At which pressure does the lattice parameter c of Al4In2Sb5N (P3m1) reach 21.01 Å, to within 0.02 Å? Calculations with MACE-MPA-0 in MACE 0.3.16 are used to find out. A run may be requested at 0, 1.5, 3, 4.5 and 6 GPa, but not at any other setting.

We begin at 0 GPa, which gives 21.36 Å. The value so far is too high. Since pressure usually shortens the lattice parameters, the next setting to try is 3 GPa, which gives 21.11 Å. A straight line through the last two runs reaches the target at about 4.2 GPa. The nearest available setting is 4.5 GPa, which gives 21.02 Å. That is close enough to the target to count, and the search ends here.